At which biaxial strain in the (0001) plane does the mean nearest-neighbour distance of ZnCdO2 (P3m1) reach 2.0578 Å, within 0.0006 Å? PBE calculations in VASP 6.6.1 answer this. Calculations are available only at the following settings: 0, +0.75, +1.5 and +2.25 %.

The run at +2.25 % comes first and gives 2.0619 Å. The result is too high, and because stretching a crystal usually moves its atoms apart, the next setting is +1.5 %. It yields 2.0579 Å. This is within the tolerance, which ends the search after two runs.